At which biaxial strain in the (001) plane does the band gap of HfSiO4 (I4_1/amd) come to 5.281 eV, within 0.010 eV? Calculations with PBEsol in the unnamed plane-wave code answer this. Calculations can be carried out for 0, +1, +2 and +3 % only, and at no other setting.

A first calculation at 0 % returns 5.371 eV. The first run used an end setting of the range and the result was too high. Only settings on one side remain. The next run uses +1 %, which gives 5.288 eV. The target of 5.281 eV is met within tolerance, and the search stops here.